I looked for the biaxial strain in the (10-10) plane at which TaNb3Ni8 (P3m1) has a mean nearest-neighbour distance of 2.4854 Å, within 0.0004 Å. The runs used r2SCAN in VASP 6.6.1. Keep in mind that the settings are limited to -0.5, 0, +0.5 and +1 %.

The starting point was 0 %, which gave 2.4839 Å. We are too low at this point. It is known that stretching a crystal usually moves its atoms apart. That points to +0.5 %, which gives 2.4847 Å. A straight line through the last two runs reaches the target at about +0.94 %. The nearest available setting is +1 %. It gave 2.4856 Å. This lies within the tolerance of the target. The search took three runs.